Which of the crystals of four elements has the band gap we are after?

Out of 10 crystals of four elements, which one comes to a band gap of 1.8 eV, within 0.1 eV? We check the candidates one after another with PBEsol in Quantum ESPRESSO 7.5. We can start from earlier results, which give the following values of formation energy for the candidates.

```
candidate	structure	formation energy (eV/atom)
CoNiIrSi6	I4mm	-0.5322
Ti4Sn2CN	P-3m1	-1.0377
Cs2AlAgH6	Fm-3m	-0.1147
LiZr2SbO6	C2/m	-2.5882
KLaC2O6	C2/m	-2.2112
Li2V3MnO8	R3m	-2.2672
In6SbAs2P3	P3m1	-0.1464
Ba2NiI2Cl4	I4/mmm	-1.6831
NbCrMo2N4	P2/m	-0.7794
Sr2TaBiO6	Pmm2	-2.4744
```

For crystals of four elements, earlier results show that formation energy and band gap tend to move in opposite directions: a higher formation energy mostly means a smaller band gap. We use this to pick the next candidate.

Our first calculation, for LiZr2SbO6, gives 2.3 eV.

The result is above the target, so we turn to a crystal with a higher formation energy, namely Li2V3MnO8 (−2.2672 eV/atom), which gives 0.2 eV.

On a straight line through the last two results, the target falls at a formation energy of about −2.5118 eV/atom. So we try Sr2TaBiO6, the closest one left at −2.4744 eV/atom, and get 1.8 eV.

That settles it: this crystal is the one we were after.